The search seeks, among 12 crystals that contain boron, one with a band gap of 1.780 eV to within 0.200 eV, calculating each candidate in turn with HSEsol in the unnamed code. Structural relaxation preceded the calculations and was done with rVV10. Known values of mean atomic mass for the candidates are as follows.

| candidate | structure | mean atomic mass (u) |
|---|---|---|
| AlB2N3 | C2/m | 15 |
| Al2B2SbN3 | P-6m2 | 30 |
| AlBN2 | Cm | 16 |
| InB2N3 | C2/m | 30 |
| AlB2As3 | Amm2 | 46 |
| BP | P6_3/mmc | 21 |
| AlBP2 | P-6m2 | 25 |
| GaB3Sb2N2 | Pmm2 | 47 |
| AlBP2 | P3m1 | 25 |
| Al2B2AsN3 | P-6m2 | 24 |
| AlBN2 | P-6m2 | 16 |
| ScB2N3 | C2/m | 18 |

In earlier results for crystals that contain boron, those with a higher mean atomic mass mostly showed a smaller band gap. Candidates are chosen with this in mind. The first candidate, AlB2N3, gives a band gap of 4.163 eV. Too high, so the search turns to a higher mean atomic mass, choosing Al2B2SbN3 (30 u), which gives 0.000 eV. A straight line through the last two results puts the target at a mean atomic mass of about 24 u. Of those left, Al2B2AsN3 comes nearest (24 u) and gives 0.000 eV. Since the value is too low, AlBN2 (Cm) follows, with its lower mean atomic mass of 16 u. The result is 1.872 eV. AlBN2 (Cm) meets the target of 1.780 eV with 1.872 eV, after four runs.